Adjusting the pressure to reach a wanted mean nearest-neighbour distance in Li13Sn5 (P-3m1)

The mean nearest-neighbour distance of Li13Sn5 (P-3m1) depends on the pressure. We look for the pressure at which it equals 2.66 Å, within 0.01 Å. All runs use WC in SIESTA. Only the settings 0, 3, 6 and 9 GPa are available for the calculations.

We begin at 0 GPa. The result is 2.80 Å.

The value so far is too high. We know that pressure usually brings the atoms closer together. This tells us which side to search. The next setting is 6 GPa, and it gives 2.67 Å.

The tolerance is met. The search took two runs.